## Mean nearest-neighbour distance of In3AsP2 (I-4m2) as a function of biaxial strain in the (100) plane

We want the biaxial strain in the (100) plane that brings the mean nearest-neighbour distance of In3AsP2 (I-4m2) to 2.578 Å. A deviation of up to 0.002 Å is accepted. The runs use PBEsol, in the unnamed code. Calculations can be run at -1.6, -0.8, 0, +0.8 and +1.6 %, and at no other setting.

The first run is at 0 %. It gives 2.565 Å.

The current value is too low. It is known that stretching a crystal usually moves its atoms apart. This points towards +1.6 %, which gives 2.579 Å. This is within the tolerance, so the search ends.